At which thickness of a hydrogen-capped film with (10-10) faces does the ionisation energy of C (P6_3/mmc) come to 3.5 eV, within 0.1 eV? We settle this by calculations with PBE in GPAW 26.7.0. Calculations are available only at the following settings: 4.4, 8.7, 13.1 and 17.4 Å.

The first run, at 17.4 Å, gives 2.8 eV. The opening run was placed at the edge of the range of settings. Its result fell short of the target, which leaves only the settings on one side to explore. Moving to 13.1 Å gives 2.9 eV. Since the last step helped but fell short, we take a further step to 4.4 Å, which gives 3.6 eV. That is close enough to the target of 3.5 eV, and the search stops.

It is useful to see these runs side by side, so the table below repeats each of them in the order in which it was made.

| thickness (Å) | ionisation energy (eV) |
|---|---|
| 17.4 | 2.8 |
| 13.1 | 2.9 |
| 4.4 | 3.6 |